Tuning the electron affinity of MgSiO3 (R-3) through the thickness of a film with (10-11) faces

At which thickness of a film with (10-11) faces does the electron affinity of MgSiO3 (R-3) reach 1.97 eV, within 0.01 eV? We answer this with calculations using PBE in CP2K. The atomic positions and cells had already been relaxed with LDA. The runs are limited to 3.9, 7.8, 11.7 and 15.6 Å.

We start at 3.9 Å. The result is 2.26 eV. The first run was made at an extreme setting. Its result was too high. That leaves only the settings on one side. The next choice is 11.7 Å, which gives 2.01 eV.

We moved toward the target but did not reach it. We continue to 15.6 Å. This gives 1.97 eV. This result matches 1.97 eV within the tolerance. So the search is complete.